Search for a target maximum zone-centre phonon frequency without LO shift among crystals of space group Pmmn

The aim is to find, among 13 crystals of space group Pmmn, a crystal whose maximum zone-centre phonon frequency without LO shift equals 96.4 cm⁻¹ to within 20.0 cm⁻¹. Candidates are evaluated successively by MACE-MPA-0 calculations with MACE 0.3.16.

Previously calculated values of the mean nearest-neighbour distance are available for all candidates and are reported in the table that follows.

```
candidate	mean nearest-neighbour distance (Å)
Cu3Sn	2.64
Sn2SeS	2.94
Pd4SiPb	2.48
HfNbO4	2.05
Ti2SiC	2.18
TiNi2Ge	2.51
Ru3Sb	2.73
In3Sn	3.32
Ge2SeS	2.60
TiTaC2	2.18
ScBO3	1.48
HfTaSi2	2.63
Pb2SeS	3.03
```

Within crystals of space group Pmmn, a larger mean nearest-neighbour distance has mostly been found together with a lower maximum zone-centre phonon frequency without LO shift in previous results, and this observation informs which candidate is examined next.

The search starts with Cu3Sn, which gives 194.6 cm⁻¹. With the result too high, Ru3Sb is selected for its larger mean nearest-neighbour distance (2.73 Å). Its calculated value is 173.4 cm⁻¹. This result is too high, so a crystal with a larger mean nearest-neighbour distance is chosen next: Sn2SeS, with a mean nearest-neighbour distance of 2.94 Å. It gives 183.5 cm⁻¹. For Sn2SeS, the value departed from the target against expectation, so the mean nearest-neighbour distance alone does not determine the outcome. The search proceeds nonetheless. With the result too high, Pb2SeS is selected for its larger mean nearest-neighbour distance (3.03 Å). Its calculated value is 188.3 cm⁻¹. The result for Pb2SeS moved away from the target, contrary to the rule of thumb, indicating that the mean nearest-neighbour distance is not the only factor. The search continues. With the result too high, In3Sn is selected for its larger mean nearest-neighbour distance (3.32 Å). Its calculated value is 96.6 cm⁻¹. Its result meets the target of 96.4 cm⁻¹, so this is the crystal that was looked for.